Search among 14 crystals that contain sulfur for a maximum zone-centre phonon frequency without LO shift of 360.04 cm⁻¹ within 9.00 cm⁻¹, calculating one candidate at a time with PBEsol+D3 in SIESTA 5.4.2. The candidates, with mean atomic mass as already known:

\begin{tabular}{lr}
\hline
candidate & mean atomic mass (u) \\
\hline
SnS2 (CdI2 type) & 61 \\
Hg2SeS (P3m1) & 128 \\
Li2CdSnS4 (I-42m) & 47 \\
In4TeSe2S (P3m1) & 97 \\
ZnS (P6\_3mc) & 49 \\
CdAu2SnS4 (I-42m) & 94 \\
CdCu2SiSe2S2 (Fmm2) & 61 \\
Cd4Te3S (Pmm2) & 108 \\
Ga2In2Se3S (P3m1) & 80 \\
Al4Se3S (P3m1) & 47 \\
Al2SeS (P6\_3mc) & 41 \\
Cd5TeSe2S2 (I-4m2) & 91 \\
In2SeS (P6\_3mc) & 85 \\
Hg4Te3S (Pmm2) & 152 \\
\hline
\end{tabular}

For crystals that contain sulfur, earlier results link a higher mean atomic mass mostly to a lower maximum zone-centre phonon frequency without LO shift, which guides the next choice.

Ga2In2Se3S first: 302.06 cm⁻¹.

That is too low, so the next candidate has a lower mean atomic mass: SnS2, with 61 u. It gives 338.89 cm⁻¹.

The last two results, joined by a straight line, reach the target at a mean atomic mass of approximately 50 u. The next candidate is therefore ZnS (49 u), giving 363.83 cm⁻¹.

This crystal lies within tolerance of the target, and the search is complete.